**Selecting from crystals that contain lithium by formation energy**

Using LDA in Quantum ESPRESSO, candidates from 13 crystals that contain lithium are calculated one after another until one has a formation energy of -2.5733 eV/atom, within 0.0900 eV/atom. Candidates and their mean nearest-neighbour distance, known from earlier calculations:

```
candidate,mean nearest-neighbour distance (Å)
Li4H3I (Pm-3m),2.458
NaLiO (P6_3/mmc),2.078
Li2HfO3 (C2/m),1.943
LiCdAuSn (F-43m),2.859
Li2CdPb (Heusler),2.861
RbLiS (P4/nmm),2.731
CsLiO (P6_3/mmc),2.361
Li2NbOsSe6 (R3),2.457
Li4HgRh2Si (R3m),2.442
LiNbCrO4 (Imma),1.939
KLiPb2Cl6 (P4/mmm),2.971
LiAlPCl (R3m),2.282
LiAlPtSn (F-43m),2.725
```

Earlier results for crystals that contain lithium show that those with a larger mean nearest-neighbour distance mostly have a higher formation energy. This guides the choice here.

For NaLiO, the first candidate, the result is -1.6973 eV/atom. Above the target. A smaller mean nearest-neighbour distance is tried with LiNbCrO4 (1.939 Å), which gives -2.5152 eV/atom. This crystal is the one looked for, found after two runs.